## Which of the point defects in crystals that contain silicon has the substitution energy we are after?

The task is to find which of 12 point defects in crystals that contain silicon has a substitution energy of 1.878 eV, within 0.200 eV. We shall calculate the substitution energy with PBE in Quantum ESPRESSO 7.5, taking one candidate after another.

From earlier calculations we already know the change in volume per atom of each candidate:

```
candidate,crystal structure,defect,change in volume (%)
CdSiO3,R32,"Li-doped, cell of 40 atoms",-1.888
Sc4Ir7Si6,Im-3m,"Sb-doped, cell of 34 atoms",1.796
MoSi2,Fmmm,"Nb-doped, +0.75% biaxial strain in the (110) plane, cell of 27 atoms",0.354
Mg2SiSnN4,I-4,"Bi-doped, cell of 32 atoms",3.998
TaInSi2O8,I-4m2,"Cd-doped, cell of 48 atoms",0.745
SiGe3O8,Cmmm,"In-doped, cell of 48 atoms",3.831
CdSiN2,R3m,"Ag-doped, cell of 28 atoms",-1.290
GeSiC2,R3m,"In-doped, cell of 28 atoms",3.030
LaFeSi,P4/nmm,"Ni-doped, cell of 24 atoms",-0.062
SiGeN2O,Cm,"Al-doped, cell of 30 atoms",2.610
TaSiC2,P3m1,"In-doped, +1.5% biaxial strain in the (0001) plane, cell of 32 atoms",0.624
MoSi2C3,P3m1,"P-doped, cell of 48 atoms",1.762
```

A helpful pattern from earlier results on point defects in crystals that contain silicon is that a larger change in volume per atom usually comes with a higher substitution energy. We follow it when choosing.

The first candidate is Ni-doped LaFeSi. Its substitution energy comes out as -0.505 eV.

Too low. Following the rule of thumb, we move to a larger change in volume per atom and try Sb-doped Sc4Ir7Si6 (1.796 %), which gives 1.043 eV.

A linear estimate from the last two results suggests a change in volume per atom of about 2.798 %. Among those left, Al-doped SiGeN2O is nearest at 2.610 %. Its result is 1.581 eV.

Fitting a straight line to the last two results, we expect the target near a change in volume per atom of 3.059 %. We try In-doped GeSiC2, the nearest remaining candidate at 3.030 %, and get 1.983 eV.

That falls within the tolerance, so the search among the crystals is complete.